### Candidates among crystals that contain selenium for a wanted minimum direct gap

The question was which of these 13 crystals that contain selenium has a minimum direct gap of 0.489 eV, give or take 0.040 eV. I ran the candidates one by one with PBE+D3 in GPAW.

These are the volumes per atom from earlier calculations, one per candidate.

| candidate | volume per atom (Å³) |
|---|---|
| SnSeS (C2/m) | 24.946 |
| Cu2Se (R-3m) | 19.854 |
| Mg2SeS (P-4m2) | 24.154 |
| SnSeS (P2/m) | 24.979 |
| In2SeS (P-3m1) | 28.173 |
| Sb2TeSe2 (R-3m) | 28.671 |
| Bi2Se3 (R-3m) | 28.939 |
| GaIn3TeSe3 (P3m1) | 30.185 |
| ZnCdSeS (Pmm2) | 23.699 |
| Ga2SeS (P-3m1) | 23.697 |
| Cd2TeSe (P-4m2) | 31.288 |
| SnSe2 (CdI2 type) | 26.547 |
| CdSe (wurtzite) | 28.375 |

Earlier results help here. For crystals that contain selenium, those with a larger volume per atom mostly show a smaller minimum direct gap. So the volume per atom guides the search.

Cu2Se came first, with a result of 0.661 eV. That is too high, so I picked a crystal with a larger volume per atom: Ga2SeS, at 23.697 Å³. It gave 1.092 eV. Ga2SeS went the wrong way, despite the rule of thumb. Volume per atom clearly isn't the whole story. The search continued. Since the result exceeds the target, the next candidate has a larger volume per atom. I took SnSe2 (26.547 Å³) and obtained 0.969 eV. The value was too high, so the next candidate needed a larger volume per atom. Sb2TeSe2 has 28.671 Å³. Its result was 0.236 eV. The last two results, on a straight line, call for a volume per atom near 27.938 Å³. Among the remaining crystals, In2SeS is closest with 28.173 Å³. Its result was 0.516 eV. This one fits, so I stopped here.